At which biaxial strain in the (10-10) plane does the density of TaC (P-62m) reach 13.149 g/cm³, to within 0.020 g/cm³? Calculations with MACE-MPA-0 in MACE answer the question. The available runs cover -3, -2, -1 and 0 % and nothing in between.

The first run, at 0 %, gives 13.120 g/cm³. So far the result is too low, and stretching a crystal usually lowers its density. That points the search toward -2 %, where the value becomes 13.285 g/cm³. The results at -2 % and 0 % bracket the target. A run at -1 %, between them, yields 13.198 g/cm³. No setting reaches the target of 13.149 g/cm³. It lies between the results for the neighbouring settings -1 % and 0 %, but neither is within the tolerance. The closer of the two is 0 %, with 13.120 g/cm³, and a straight line between the two results meets the target at about -0.4 %.

The table below lists every run described above, in the order in which it was made.

| strain (%) | density (g/cm³) |
|---|---|
| 0 | 13.120 |
| -2 | 13.285 |
| -1 | 13.198 |